### Solving for the biaxial strain in the (100) plane at which Gd2TiN3 (Immm) reaches a target density

The question is at which biaxial strain in the (100) plane the density of Gd2TiN3 (Immm) reaches 8.504 g/cm³. A tolerance of 0.020 g/cm³ is allowed. Calculations with PBEsol in VASP answer it. Only the following settings can be computed: -2, -1, 0, +1 and +2 %.

The first run is at 0 %. It gives 8.737 g/cm³.

The value so far is too high. We know that stretching a crystal usually lowers its density. The next setting is therefore +2 %. It gives 8.493 g/cm³. The result is close enough to 8.504 g/cm³. No further run is needed.